**Finding the biaxial strain in the (010) plane that gives WPN3 (Amm2) a chosen mean nearest-neighbour distance**

For WPN3 (Amm2), the biaxial strain in the (010) plane is sought at which the mean nearest-neighbour distance comes to 1.7205 Å (within 0.0009 Å). The runs use PBEsol in CP2K. Runs are possible only at the following settings: -1, 0, +1 and +2 %.

Starting at 0 %, the result is 1.7151 Å. +1 % is chosen next, because the value is too low and stretching a crystal usually moves its atoms apart. It gives 1.7210 Å. This matches the target of 1.7205 Å within the tolerance, so the search ends after two runs.